We seek the pressure at which the volume per atom of W (bcc) equals 15.604 Å³ to within 0.020 Å³. The calculations use PET-OMAD-S as implemented in UPET 0.3.1. Runs are limited to 0, 2, 4 and 8 GPa, and no intermediate settings are available.

A first calculation is made at 0 GPa and gives 15.705 Å³. So far the value is too high. It is known that pressure lowers the volume per atom. The search therefore moves to 4 GPa, which gives 15.498 Å³. From the last two runs, a linear estimate puts the target at roughly 2.0 GPa. The run at 2 GPa, the nearest available setting, gives 15.600 Å³. The result is within the tolerance of the target value, so no further runs are needed.